## A search among films that contain aluminium for a chosen minimum direct gap

Among 13 films that contain aluminium, I wanted to find one with a minimum direct gap of 2.1 eV, allowing 0.1 eV. Rather than calculating all of them, I computed the minimum direct gap with PBEsol in the unnamed plane-wave code for one candidate after another.

I begin with the mean nearest-neighbour distance of the candidates, known from earlier calculations and given in the table below.

```
candidate          crystal structure                    film  mean nearest-neighbour distance (Å)
Al3GaIn2N6(10-10)                  –  9 Å, In at the surface                                 1.93
Al2GaAs3(11-20)                 P3m1                   4.0 Å                                 2.39
AlAgO2(10-10)               P6_3/mmc                  10.0 Å                                 1.93
AlIn4Sb2P3(010)                   Cm                   8.5 Å                                 2.52
Al3SbAsP(010)                     Cm                   8.2 Å                                 2.41
AlAgHg2S4(100)                 I-42m                  11.5 Å                                 2.32
AlGa2N3(100)                    Imm2                   7.9 Å                                 1.87
Al3GaB2N6(10-10)                   –   9 Å, B at the surface                                 1.70
GaAlP2(010)                   Pmc2_1                  20.0 Å                                 2.34
AlCuO2(10-10)               P6_3/mmc                   9.9 Å                                 1.85
AlGa2SbAs2(11-20)               P3m1                  10.3 Å                                 2.47
Al2GaIn3N6(010)                   Cm                   5.0 Å                                 1.90
AlGaBi2(11-20)                  P3m1                   8.9 Å                                 2.72
```

Among films that contain aluminium, a larger mean nearest-neighbour distance has mostly gone together with a smaller minimum direct gap in earlier results, and I let this guide my choice.

I began with Al2GaAs3(11-20), for which the minimum direct gap comes out as 1.9 eV. Since the value falls short of the target, the next candidate should have a smaller mean nearest-neighbour distance. I chose AlAgHg2S4(100) (2.32 Å) and obtained 1.3 eV. The result for AlAgHg2S4(100) does not follow the rule of thumb and lies further from the target. The mean nearest-neighbour distance is therefore not the only factor, and I continue. Since the value falls short of the target, the next candidate should have a smaller mean nearest-neighbour distance. I chose AlAgO2(10-10) (1.93 Å) and obtained 2.0 eV. That matches the target of 2.1 eV, and the search among the crystals is complete.